Which of 10 crystals that contain zinc has a Debye temperature of 248.0 K, within 10.0 K? We answer this by calculating candidates one by one with MACE-MPA-0+D3(BJ) in MACE. The table below lists the mean nearest-neighbour distance of each candidate, taken from earlier calculations.

| candidate | mean nearest-neighbour distance (Å) |
|---|---|
| MgZn4Cd3O8 (P3m1) | 2.0122 |
| HfZnO3 (R3c) | 1.9993 |
| MgZn4O5 (R3m) | 1.9863 |
| CaZn3O4 (Amm2) | 2.0146 |
| Zn2Be3Cd2Te7 (R3m) | 2.5363 |
| Zn2CdTe3 (Cmc2_1) | 2.6808 |
| Zn3Be2O5 (Imm2) | 1.7666 |
| ZnCS3 (R-3c) | 1.8622 |
| La2ZnSiO6 (P4/mmm) | 1.9950 |
| MgZnCdTe3 (P3m1) | 2.7309 |

For crystals that contain zinc, a larger mean nearest-neighbour distance mostly goes with a lower Debye temperature, as earlier results show. We use this to choose among the candidates.

For MgZnCdTe3, the first candidate, the result is 172.7 K.

Being below the target, this points to a smaller mean nearest-neighbour distance, so we try Zn2CdTe3 at 2.6808 Å. It yields 185.8 K.

The value lies below the target, so the next candidate should have a smaller mean nearest-neighbour distance. We choose Zn2Be3Cd2Te7 (2.5363 Å) and obtain 208.7 K.

This is too low, so we turn to a crystal with a smaller mean nearest-neighbour distance: CaZn3O4, with 2.0146 Å. It gives 313.9 K.

Here the search comes to an end without success. According to the guiding rule and the values computed so far, the wanted crystal should have a mean nearest-neighbour distance from 2.0146 Å to 2.5363 Å, but no untried candidate lies in that range. The nearest result was that of Zn2Be3Cd2Te7, 208.7 K.